Which of the crystals that contain indium has the wanted volume per atom

Which crystal, of 14 crystals that contain indium, reaches a volume per atom of 18.381 Å³, within 0.700 Å³? Candidates are calculated singly with PET-OMat-S in UPET 0.3.1.

For every candidate the mean atomic mass is known in advance:

```
candidate,structure,mean atomic mass (u)
Y4InAgHg2,R-3m,122.44
GaIn2AsN2,Imm2,67.05
AlInCu2Se4,I-4,73.10
Ga2InAs3,Imm2,79.84
Ga3In3As2N4,Cm,63.29
InCuSe2,R3m,84.08
In7As6P,R3,91.73
In5Sb3P2,R3m,100.13
LiInSn,half-Heusler,80.16
Mg2InSn,Cmmm,70.53
AlGaIn2SbAs3,Cm,84.11
Al4GaIn7N12,P3m1,47.89
In8Sb3As5,Pm,103.65
Al11InO17,P6_3/mmc,23.57
```

The choice is guided by earlier results for crystals that contain indium: where the mean atomic mass is higher, the volume per atom is mostly larger as well.

For In5Sb3P2, the first candidate, the volume per atom comes out as 32.366 Å³. That is too high, so the next candidate has a lower mean atomic mass: Al4GaIn7N12, at 47.89 u. It gives 13.807 Å³. By a straight line through the two latest results, the target lies near a mean atomic mass of 60.76 u. Ga3In3As2N4, at 63.29 u, is nearest and gives 17.507 Å³. The last two results, joined by a straight line, reach the target at a mean atomic mass of about 66.93 u. Of those left, GaIn2AsN2 (67.05 u) is closest. It gives 18.282 Å³. The result lies within the tolerance, so this is the crystal being sought.